Screening crystals of space group I-4m2 for a target degree of spin polarisation near the Fermi level

This search looks among 8 crystals of space group I-4m2 for one whose degree of spin polarisation near the Fermi level is 12 % within 2 %, calculating candidates one by one with PBE in CP2K.

Each candidate's mean atomic mass, already known, appears in the table below.

```
candidate	mean atomic mass (u)
CdCo2O3	46
HfVO4	49
TiNbCoSi2	51
FePdB2	46
VWO4	50
ZrTiCoSi2	51
TiNbO4	34
TiVO4	27
```

Previous results for crystals of space group I-4m2 suggest that their degree of spin polarisation near the Fermi level mostly falls as the mean atomic mass rises, being lower where the mean atomic mass is higher. This relation guided which candidates were tried.

1. The first calculation, for VWO4, yields 80 %.
2. To bring the result down, we choose a crystal with a higher mean atomic mass, TiNbCoSi2 at 51 u, which gives 12 %.

The search thus ends with this crystal as the one that was sought.